## Matching a prescribed mean nearest-neighbour distance within a set of crystals that contain lutetium

Calculations with MACE-MPA-0 in MACE are used, one candidate at a time, to find which of 13 crystals that contain lutetium has a mean nearest-neighbour distance of 1.975 Å to within 0.050 Å.

Already known for all candidates, the mean atomic mass is collected in the table below.

```
candidate           mean atomic mass (u)
LuYHg6 (R-3m)                        183
LiLuO2 (I4_1/amd)                     53
LuYBiP (R3m)                         126
LaLuTi2O6 (P4/mmm)                    51
CsLuTi2O6 (Amm2)                      50
Lu2Y2S3O3 (C2)                        67
LuAlS3 (C2/m)                         60
LuTl3 (Cu3Au type)                   197
LuScO3 (R-3)                          54
CaLu2S4 (spinel)                      74
LaLuAl2O6 (I-42m)                     46
LuGaPb (Imma)                        151
LuHg (CsCl type)                     188
```

Among crystals that contain lutetium, a higher mean atomic mass has mostly gone with a larger mean nearest-neighbour distance in earlier results, and the choice of candidates follows this.

With LuGaPb as the first candidate, the result is 2.918 Å. Too high a result points to a lower mean atomic mass, and LaLuAl2O6, at 46 u, is calculated next, yielding 2.003 Å. Since the result is close enough to the target of 1.975 Å, this is the crystal sought, found after two runs.